### Which of the crystals that contain gallium has the wanted band gap

Target: a band gap of 1.1 eV, within 0.1 eV. Candidates: 13 crystals that contain gallium. Each is calculated in turn with PBE in Quantum ESPRESSO 7.5.

For every candidate, the mean atomic mass is already known. It is listed below.

```
candidate      structure  mean atomic mass (u)
Ga4BiSb3           P-4m2                106.64
Ga2InSb2P           P3m1                 88.13
Ga4In4As3P5           Cm                 69.86
Al2GaAsN2           P3m1                 37.77
Al2GaBSb4             Pm                 77.69
ScGa2InN4          P-42m                 44.41
GaAlN2              Ima2                 31.18
Al6GaP7              R3m                 32.03
Al2GaN3             Immm                 27.62
GaIn4AsP4           Imm2                 72.78
Al6GaBSb8          P-42m                 76.03
Al2Ga6Sb2AsP5         Pm                 59.10
Sr6AlGaN6            P-6                 50.46
```

For crystals that contain gallium, earlier results indicate that the band gap is mostly smaller where the mean atomic mass is higher. The search uses this to decide which candidate to try.

Run 1 is Ga2InSb2P. Its band gap comes out as 0.0 eV. Too low. Next is a crystal with a lower mean atomic mass, Al2Ga6Sb2AsP5 at 59.10 u. Result: 0.0 eV. That is too low. So the next candidate has a lower mean atomic mass: Al6GaP7, with 32.03 u. It gives 1.6 eV. A straight line through the last two points meets the target near a mean atomic mass of 40.49 u. Among those left, Al2GaAsN2 is nearest with 37.77 u. Its result is 0.0 eV. The search ended without a match after four runs. The results so far and the search rule place the wanted mean atomic mass between 32.03 u and 37.77 u. None of the untried candidates falls in that range. The closest result was that of Al6GaP7, with 1.6 eV.